For Ge2TeSe (single layer), we search for the biaxial strain in its plane that gives an electron affinity of 3.991 eV, within 0.010 eV. Each run uses rev-vdW-DF2 in Quantum ESPRESSO. We pick the answer from 0, +1.5, +3 and +6 %, because those are the only settings we can run.

We start at 0 % and get 3.838 eV. We begin at the edge of the range and get a value that is too low. This leaves one direction open, so we continue with +1.5 % and obtain 3.909 eV. The linear estimate from the last two runs points to about +3.2 %, so we run the nearest setting, +3 %, and get 3.993 eV. This lies within the tolerance, so the search stops here after three runs.